## Finding the strain along [001] under uniaxial stress that gives TiRh (P4/mmm) a desired transverse strain

To find out which strain along [001] under uniaxial stress gives TiRh (P4/mmm) a transverse strain of -0.8 %, within 0.1 %, we carry out a series of r2SCAN calculations in VASP. Calculations are available only at the following settings: -3, -1.5, +1.5 and +3 %.

The first run, at -3 %, gives 1.3 %. The value so far is too high. Since a crystal that is stretched in one direction usually shrinks across it, the next setting to try is +1.5 %, which gives -0.5 %. Continuing in the same direction to +3 % gives -1.0 %, as the previous step had not gone far enough. The two neighbouring settings +1.5 % and +3 % bracket the target of -0.8 %, and neither comes within the tolerance. The nearer result belongs to +3 % and equals -1.0 %. Drawing a straight line between the two results suggests that the target would be reached at about +2.4 %.